**A target volume per atom among crystals that contain titanium**

Which of 12 crystals that contain titanium has a volume per atom of 12.6 Å³, within 0.4 Å³? The volume per atom is calculated with r2SCAN+rVV10 in VASP 6.6.1, one candidate at a time.

The table below gives the mean atomic mass of each candidate, known in advance.

\begin{tabular}{lrr}
\hline
candidate & structure & mean atomic mass (u) \\
\hline
TiCo2MoSi2 & Pmn2\_1 & 53.0 \\
Ti3Ag & Cu3Au type & 62.9 \\
ZrTiC2 & C2/m & 40.8 \\
TiSnS4 & P-3m1 & 49.1 \\
Ti4TaC5 & R-3m & 43.2 \\
ZrTiC2 & P4/mmm & 40.8 \\
TiSnPb2O6 & P4/mmm & 67.7 \\
HfTiS4 & P3m1 & 59.1 \\
Ti2MoSe6 & C2/m & 73.9 \\
SrTi2PbO6 & P4/mmm & 48.7 \\
Ti2VMoSi8 & C222 & 38.9 \\
TiAlRu2 & Heusler & 69.2 \\
\hline
\end{tabular}

The search relies on a trend seen in earlier results for crystals that contain titanium. Those with a higher mean atomic mass mostly have a larger volume per atom.

For a start, TiAlRu2 is taken. Its volume per atom is 13.8 Å³.

That is too high, so the next candidate has a lower mean atomic mass: TiSnPb2O6, with 67.7 u. It gives 12.7 Å³.

This is the crystal the search was aiming for.